Among 11 crystals that contain bismuth, which one has an elastic constant C33 of 205.4 GPa to within 7.0 GPa? I find out by calculating candidates one by one with r2SCAN, in the unnamed code. For each candidate, the table gives its formation energy from earlier calculations.

```json
[
  {"candidate": "BiVO4", "structure": "P4/nbm", "formation energy (eV/atom)": -2.06},
  {"candidate": "CuBiO2", "structure": "R-3m", "formation energy (eV/atom)": -0.88},
  {"candidate": "NaBiO3", "structure": "R3c", "formation energy (eV/atom)": -1.23},
  {"candidate": "Al2InBiAs2", "structure": "P3m1", "formation energy (eV/atom)": -0.28},
  {"candidate": "KBiO2", "structure": "R-3m", "formation energy (eV/atom)": -1.37},
  {"candidate": "Gd4BiSbO4", "structure": "P4/mmm", "formation energy (eV/atom)": -2.87},
  {"candidate": "CrBiO3", "structure": "R32", "formation energy (eV/atom)": -1.64},
  {"candidate": "Gd4BiSbN4", "structure": "P4/mmm", "formation energy (eV/atom)": -0.94},
  {"candidate": "MgBi2O6", "structure": "P4_2/mnm", "formation energy (eV/atom)": -1.39},
  {"candidate": "MgSn2Bi2", "structure": "R-3m", "formation energy (eV/atom)": 0.01},
  {"candidate": "Sr2SnBiP2", "structure": "P4mm", "formation energy (eV/atom)": -0.82}
]
```

Among crystals that contain bismuth, a higher formation energy has mostly gone with a lower elastic constant C33 in earlier results. I let this guide which candidate to try.

I start with MgSn2Bi2 and obtain 54.5 GPa. The result stays under the target, so the next candidate should have a lower formation energy. For MgBi2O6, with -1.39 eV/atom, I get 294.2 GPa. A straight line through the last two results puts the target at a formation energy of about -0.87 eV/atom. Of the candidates left, CuBiO2 comes nearest with -0.88 eV/atom, and it gives 205.7 GPa. This is the crystal I was looking for.